**A target lattice parameter a among crystals of space group P3m1 that contain tellurium**

The aim is to find, among 9 crystals of space group P3m1 that contain tellurium, one with a lattice parameter a of 4.306 Å to within 0.020 Å. Each candidate was calculated in turn with PBEsol in GPAW.

Known values of the mean atomic mass for the candidates are as follows.

| candidate | mean atomic mass (u) |
|---|---|
| Ge2SnTe3 | 108 |
| GaAgTeSe | 96 |
| Cd3TeSeS | 96 |
| Cd2HgTe3 | 135 |
| Cd6Te5Se | 116 |
| AuPb2SbTe5 | 152 |
| Cd7HgTe2S6 | 90 |
| Cd2Hg2Te3Se | 136 |
| Cu2TeSe | 83 |

For crystals of space group P3m1 that contain tellurium, earlier results show that a higher mean atomic mass mostly goes with a larger lattice parameter a. The choice of candidate follows this.

1. We began with Cd7HgTe2S6, which gives 4.228 Å.
2. The result is below the target, so we moved to Cd3TeSeS, whose mean atomic mass is higher at 96 u. It gives 4.324 Å.

That identifies the crystal sought, and no further candidates are needed.